**The formation energy of crystals that contain zirconium: selecting a candidate with a desired value**

The aim here is to identify, among 10 crystals that contain zirconium, a crystal whose formation energy equals -2.286 eV/atom within 0.100 eV/atom. Candidates are calculated one after another with PBEsol in VASP. The volume per atom of each candidate is known from earlier calculations and is listed below.

| candidate | structure | volume per atom (Å³) |
|---|---|---|
| Zr2VW3 | Cmmm | 16.705 |
| Zr2Hf3NO4 | R3m | 11.584 |
| ZrHf2C3 | P2_1/m | 12.384 |
| Zr2InSi | P6_3/mmc | 21.695 |
| Zr2CoCuSn2 | P3m1 | 18.144 |
| Zr2HfWSi4 | Pm | 16.190 |
| ZrVN2 | P4/mmm | 10.390 |
| BaSrZr2O6 | Amm2 | 14.432 |
| ZrHf3O8 | P-43m | 10.743 |
| Zr2TiNbN4 | P-6m2 | 10.814 |

Among crystals that contain zirconium, a larger volume per atom has in earlier results mostly gone together with a higher formation energy. The search draws on this tendency.

The search begins with Zr2InSi, whose formation energy is calculated to be -0.463 eV/atom.

Being too high, this value points to a crystal with a smaller volume per atom. Zr2HfWSi4, with 16.190 Å³, is calculated next and gives -0.700 eV/atom.

The result lies above the target. A candidate with a smaller volume per atom is therefore selected, namely Zr2Hf3NO4, at 11.584 Å³, and its calculation yields -2.292 eV/atom.

Accordingly, this is the crystal that was looked for, and no further candidates need be examined.